Among 8 crystals of space group Pmmm that contain silicon, a crystal with a density of states near the Fermi level of 0.514 states/eV per atom is sought, within a tolerance of 0.003 states/eV per atom. Each candidate is calculated in turn, with LDA (VWN) in FLEUR MaX-R8.1. Structural relaxation was carried out separately, with PBEsol, before the present calculations. The mean atomic mass is already known for every candidate and is listed below.

```
candidate   mean atomic mass (u)
ZrNbSi2                       60
ZrTi2MoSi4                    49
Ti3NbSi4                      44
ZrTi2VSi4                     44
ZrTi2TaSi4                    60
Hf2TiNbSi4                    76
HfNb3Si4                      71
ZrTi2NbSi4                    49
```

Previous results for crystals of space group Pmmm that contain silicon point to an opposing tendency, namely that a higher mean atomic mass mostly accompanies a lower density of states near the Fermi level. This informs the choice.

First, ZrTi2VSi4 was calculated, giving 0.658 states/eV per atom. As the value is too high, the search moved to a higher mean atomic mass, choosing Hf2TiNbSi4 (76 u). The calculation gave 0.512 states/eV per atom. Hf2TiNbSi4 meets the target of 0.514 states/eV per atom, with 0.512 states/eV per atom. The search took two runs.